Our question is this: which pressure brings the volume per atom of ZnCrFeHg (P4mm) to 14.09 Å³, to within 0.04 Å³? To find out, we run calculations with SevenNet-0 in SevenNet. Only the settings 0, 2, 4, 6 and 8 GPa can be used for the runs, so we have to pick from this list.

The calculation at 0 GPa comes first and gives 14.73 Å³. So far the value is too high. Here some physics helps: pressure lowers the volume per atom. Following that, we try 4 GPa and get 14.29 Å³. With a straight line through the two latest results, we expect the target near 5.8 GPa. The nearest setting we have is 6 GPa, and there we get 14.11 Å³. This falls within the tolerance, so the search is finished.